### A search over crystals of the CsCl type that contain boron for a target density

Here is the question. Which of these 10 crystals of the CsCl type that contain boron has a density of 8.06 g/cm³, within 0.30 g/cm³? We calculate the density one candidate at a time, with PBE in VASP.

The mean atomic mass is available for all candidates. Here are the values:

| candidate | mean atomic mass (u) |
|---|---|
| BF | 14.9 |
| MgB | 17.6 |
| BN | 12.4 |
| TiB | 29.3 |
| GdB | 84.0 |
| HfB | 94.7 |
| CsB | 71.9 |
| BBi | 109.9 |
| ZrB | 51.0 |
| BP | 20.9 |

Among crystals of the CsCl type that contain boron, earlier results link the two properties. A higher mean atomic mass mostly comes with a higher density. That guides the next choice.

The search begins with BF. Its density is 2.26 g/cm³. The result is too low, so the next mean atomic mass should be higher. GdB has 84.0 u. It gives 8.17 g/cm³. That result falls inside the tolerance. The search ends here with this crystal, after two runs.